# Screening of films with (001) faces for a target ionisation energy

Using VASP and r2SCAN, the ionisation energy of 9 films with (001) faces is calculated one candidate at a time until a value of 4.887 eV within 0.100 eV is found. The calculations were performed on structures relaxed in advance with PBE. Earlier calculations give the band gap of every candidate, as listed in the following table.

```
candidate      crystal structure                     film  band gap (eV)
ZnAs(001)                   Pbca                   11.5 Å            0.9
ScN(001)                       –  14 Å, Sc at the surface            0.3
MgTiN2(001)                 Pnma                    7.1 Å            1.9
Ge5S2O8(001)                   –    9 Å, S at the surface            1.9
Si3Ge(001)                  C2/m         20.0 Å, H-capped            1.0
MgH2(001)                 rutile                    6.0 Å            4.2
Sc2InN3(001)                   –  14 Å, In at the surface            0.6
GeO2(001)               P4_12_12                    9.1 Å            2.6
Ba2Sr3O5(001)                  –  13 Å, Ba at the surface            1.6
```

The choice is guided by earlier results for films with (001) faces, in which a larger band gap mostly came with a higher ionisation energy.

1. The first candidate is GeO2(001), with a calculated ionisation energy of 8.485 eV.
2. With the result too high, ScN(001) is calculated next, as its band gap of 0.3 eV is smaller. The value obtained is 3.729 eV.
3. From a straight line through the two most recent points, a band gap of about 0.9 eV is expected to meet the target. Among those left, ZnAs(001) (0.9 eV) is nearest, and its result is 4.912 eV.

The search is concluded after three runs. The candidate ZnAs(001) gives 4.912 eV, which meets the target of 4.887 eV.